## Progress on adjusting biaxial strain in the (0001) plane to bring the in-plane stress of V2Mo2TeS7 (P3m1) to a target value

At which biaxial strain in the (0001) plane does V2Mo2TeS7 (P3m1) reach an in-plane stress of 2.218 GPa, within 0.500 GPa? We settle this with PBE+D3(BJ) calculations done in VASP. Only the settings -2, -1, +1 and +2 % are available for runs.

Our first calculation was done at +2 %. It gives 4.361 GPa.

Our current value was too high. Physics helps here: more stretching needs more tensile stress. That fixes the side of the next setting, +1 %, and the run there gave 2.228 GPa.

This result is inside the tolerance, so the search is complete.